Target density of CuAu (P4/mmm): scan over pressure

We searched for the pressure that brought the density of CuAu (P4/mmm) to 16.63 g/cm³, within 0.10 g/cm³, using PBE calculations in the unnamed code. Calculations were possible only at 0, 0.9, 9, 15 and 30 GPa, so the search was restricted to these settings.

The search began with a run at 0.9 GPa and a result of 14.50 g/cm³. The value at that point was too low. Since pressure raises the density, the next run used 15 GPa, which gave 15.69 g/cm³. From the last two runs, a linear estimate placed the target near 26.14 GPa. We used the closest available setting, 30 GPa, and obtained 16.66 g/cm³. With this result inside the tolerance, the search was complete after three runs.